We want the lattice parameter b of Zn2GaAgO4 (P2/m) to come to 2.929 Å, give or take 0.003 Å, and we look for the pressure that does this. Each run is a PBE+D3 calculation in SIESTA. Our choice is restricted to 0, 2, 4 and 6 GPa, because these are the only settings at which a run can be done.

The starting run at 2 GPa comes out at 2.953 Å. So far the result is too high. We know that pressure usually shortens the lattice parameters, and this tells us which side to move to. The next setting is 4 GPa, and it gives 2.937 Å. We moved in the right direction, just not far enough. The next run, at 6 GPa, gives 2.924 Å. Here the search ends without a match. The results for 4 GPa and 6 GPa lie on either side of 2.929 Å, and both are outside the tolerance. The better of the two is 6 GPa, at 2.924 Å. Linear interpolation puts the target at about 5.2 GPa.

All the runs above appear in the table below, in the order in which they were performed.

| pressure (GPa) | b (Å) |
|---|---|
| 2 | 2.953 |
| 4 | 2.937 |
| 6 | 2.924 |